The target is a mean nearest-neighbour distance of 2.9160 Å for In6Te7 (P2_1/m), to within 0.0030 Å. Runs with PBEsol in VASP at different values of the pressure are used to locate it. Only the settings 0, 2, 4 and 6 GPa were available for the runs.

The first run, at 0 GPa, gives 2.9306 Å. With the value too high, the choice of the next setting follows from the fact that pressure usually brings the atoms closer together. Accordingly, 2 GPa is tried next, and it yields 2.9165 Å. Since this matches the target of 2.9160 Å within the tolerance, no further runs are needed.